## Finding the pressure that gives KF (rock salt) a chosen lattice parameter a

I tried to determine the pressure at which KF (rock salt) reaches a lattice parameter a of 5.212 Å, allowing a deviation of 0.020 Å. All runs were done with r2SCAN in VASP 6.6.1. The settings available to me were 0, 2.5, 5, 7.5 and 10 GPa, and no others.

The first calculation was at 10 GPa, and the result was 5.011 Å. The value so far was too low. Since pressure usually shortens the lattice parameters, I moved to 5 GPa, which gave 5.132 Å. From a linear estimate based on the last two runs, the target should be at about 1.7 GPa. I ran the closest available setting, 2.5 GPa, and got 5.212 Å. Since this lies within the tolerance, I took it as the final result and stopped.